**A survey of crystals of space group P2_1/c for a target mean nearest-neighbour distance**

Calculations with VASP, using PBEsol, are performed candidate by candidate in order to find which of 10 crystals of space group P2_1/c has a mean nearest-neighbour distance of 2.228 Å, within 0.030 Å. The candidates, together with their mean atomic mass, already known, are set out below.

<table>
<tr><th>candidate</th><th>mean atomic mass (u)</th></tr>
<tr><td>Na3InF6</td><td>30</td></tr>
<tr><td>HfMoO4</td><td>56</td></tr>
<tr><td>SrGa2As2</td><td>75</td></tr>
<tr><td>LuYAl2O6</td><td>41</td></tr>
<tr><td>RuP4</td><td>45</td></tr>
<tr><td>TaSeN</td><td>91</td></tr>
<tr><td>AgIrTe4</td><td>135</td></tr>
<tr><td>HfSiO4</td><td>45</td></tr>
<tr><td>TiSiO4</td><td>23</td></tr>
<tr><td>GeTe2O6</td><td>47</td></tr>
</table>

Among crystals of space group P2_1/c, a higher mean atomic mass has generally gone together with a larger mean nearest-neighbour distance in earlier results. The search makes use of this.

First in line is AgIrTe4, with a calculated mean nearest-neighbour distance of 2.678 Å.

The value lies above the target, and TaSeN, whose mean atomic mass of 91 u is lower, is tried next. The result is 2.222 Å.

The target of 2.228 Å is reached by TaSeN, at 2.222 Å, after two runs in all.